## Searching crystals that contain selenium for a target density of states near the Fermi level

Among 9 crystals that contain selenium, we seek one with a density of states near the Fermi level of 0.643 states/eV per atom, allowing a deviation of 0.010 states/eV per atom. Each candidate is calculated separately with TM, using VASP. The table below gives the mean atomic mass of each candidate, which was already known before the search began.

```
candidate         structure  mean atomic mass (u)
Hf5Se4                 I4/m                   134
Hg4TeSe3               Cmmm                   146
IrSe2                rutile                   117
Cu3PSe4               P-43m                    67
Zr5Se4                 I4/m                    86
ZnSe              rock salt                    72
Sc2AsSe                R-3m                    61
Cu3AsSe4              P-43m                    73
BaTiSe3    cubic perovskite                    84
```

In earlier results for crystals that contain selenium, a higher density of states near the Fermi level mostly appears together with a higher mean atomic mass, and the search used this relation to decide which candidates to calculate. The search starts with Sc2AsSe, whose density of states near the Fermi level comes out at 0.405 states/eV per atom. Being below the target, this calls for a higher mean atomic mass. The next candidate is therefore Zr5Se4, whose mean atomic mass of 86 u leads to 0.638 states/eV per atom. This crystal is the one that was looked for, and the search stopped here.